Which pressure gives Zn5Se2S3 (R3m) a minimum direct gap of 2.848 eV? A result within 0.008 eV counts as a hit. Runs are made with HSE06 in the unnamed plane-wave code. These calculations start from structures relaxed with PBEsol. Settings in between cannot be run. The allowed settings are 0, 1, 2 and 3 GPa.

At 0 GPa, the first run gives 2.744 eV.

The first run sits at one end of the available settings. Its value is too low. Settings on one side remain to be tried. Next comes 2 GPa, with a result of 2.852 eV.

The value lies within the tolerance. We stop after two runs.

The runs can be interpolated. Exactly 2.848 eV then corresponds to about 1.93 GPa.